The task is to find the biaxial strain in its plane at which NbCrTe4 (single layer) has a mean nearest-neighbour distance of 2.7453 Å. A deviation of 0.0010 Å is allowed. Each run is a calculation with PBE, done in VASP 6.6.1. A calculation is possible at 0, +1, +2 and +4 %, but at no other setting.

The first run is at 0 %. It gives 2.7335 Å. The value so far is too low. We know that stretching a crystal usually moves its atoms apart. So the next setting is +1 %, on the side this points to. It gives 2.7394 Å. A linear estimate from the last two runs gives about +2.0 %. The nearest available setting is +2 %. There we get 2.7456 Å. This meets the target of 2.7453 Å within the tolerance. The search took three runs.